Sought is the one among 13 crystals of space group Fm-3m whose mean nearest-neighbour distance equals 3.0121 Å within 0.0400 Å. Each candidate is calculated in turn with r2SCAN using VASP. Below, each candidate appears with its known mean atomic mass.

```
candidate   mean atomic mass (u)
AuBi3                        206
Li3Ge                         23
Cs2LaAgCl6                    73
BaCaNb2O6                     46
Sr2LaZrO6                     50
YCd3                         107
Ba2ScBiO6                     62
Mg2CuAuF6                     42
K2TeCl6                       46
Cs2TaBr6                     103
Ni7Cu                         59
NbVAg2O6                      46
Cs2InAgF6                     60
```

For crystals of space group Fm-3m, earlier results point to a trend: a higher mean atomic mass mostly comes with a larger mean nearest-neighbour distance. The choice of candidates follows it.

First comes Ni7Cu, whose mean nearest-neighbour distance comes out as 2.4669 Å. The next candidate, YCd3, has a higher mean atomic mass (107 u), as the last result was too low. It gives 3.0876 Å. The last two results, joined by a straight line, point to a mean atomic mass of about 101 u. Taking Cs2TaBr6 (103 u), the closest remaining, gives 2.8529 Å. In total, three runs were made. The results of those runs and the rule used to choose candidates suggest that the wanted crystal should have a mean atomic mass from 103 u to 107 u. No candidate left untried lies in that range. The closest result was 3.0876 Å, for YCd3.